At which thickness of a hydrogen-capped film with (11-20) faces does the electron affinity of Si2GeSn (R3m) reach 2.93 eV, within 0.03 eV? We answer this with r2SCAN calculations in the unnamed code. Calculations can be done at 4.1, 6.1, 8.1 and 10.2 Å only.

A first calculation at 8.1 Å yields 3.38 eV. The value is too high, and the direction is not yet known. A run at 6.1 Å gives 3.24 eV.

The last step went the right way but not far enough. The next run is at 4.1 Å. It gives 2.92 eV. The target is met within the tolerance, and the search is complete.